The question here is at which share of Co replaced by Fe the lattice parameter c of Co (P6_3/mmc) reaches 8.083 Å, within 0.004 Å. Calculations with PBE in VASP 6.6.1 are used to answer it. Calculations are available only at the following settings: 0, 2.78, 6.25 and 25 %.

Starting at 6.25 %, the result is 8.099 Å. The value is above the target, but a single run does not show the direction, so we try 25 % next and obtain 8.165 Å. The last two runs, joined by a straight line, suggest about 1.7 %. We therefore try 2.78 %, the nearest available setting, which gives 8.092 Å. A linear estimate from the last two points puts the target near 0.0 %, so we run at 0 %, the closest setting, and obtain 8.071 Å. Neither 0 % nor 2.78 % gives a result within the tolerance, although the target of 8.083 Å lies between their results. Since they are neighbouring settings, there is nothing left to try. We report 2.78 % as the closest, with 8.092 Å, and note that a straight line between the two results reaches the target near 1.6 %.